# Search among crystals that contain silicon for a target maximum zone-centre phonon frequency without LO shift

Among 11 crystals that contain silicon, a crystal with a maximum zone-centre phonon frequency without LO shift of 553 cm⁻¹, within 20 cm⁻¹, is sought. Calculations with BEEF-vdW in VASP 6.6.1 are carried out for one candidate after another. For each candidate, the volume per atom had already been calculated. These values are collected in the table below.

| candidate | volume per atom (Å³) |
|---|---|
| Sr2SiO4 (I4/mmm) | 12.5 |
| LaSi2 (I4_1/amd) | 21.7 |
| SiTe2 (CdI2 type) | 29.4 |
| MgBeSi2As4 (I-4) | 21.8 |
| Ca2SiO4 (I4/mmm) | 11.0 |
| Fe2CoSi (F-43m) | 11.0 |
| SiC (P3m1) | 10.5 |
| HfSiS4 (I4_1/amd) | 21.1 |
| Y2Si2S7 (C2/m) | 24.8 |
| Y2Si2Se7 (C2/m) | 29.1 |
| RuSiO4 (Cmmm) | 9.4 |

In the earlier results for crystals that contain silicon, the maximum zone-centre phonon frequency without LO shift was mostly lower for crystals whose volume per atom is larger. This trend guided the order in which candidates were examined. The calculation for the first candidate, MgBeSi2As4, yields 464 cm⁻¹. The last value lies below the target. Moving to a smaller volume per atom, HfSiS4 (21.1 Å³) is calculated, and 564 cm⁻¹ is obtained. The target 553 cm⁻¹ is thereby met, so this crystal was taken as the one looked for.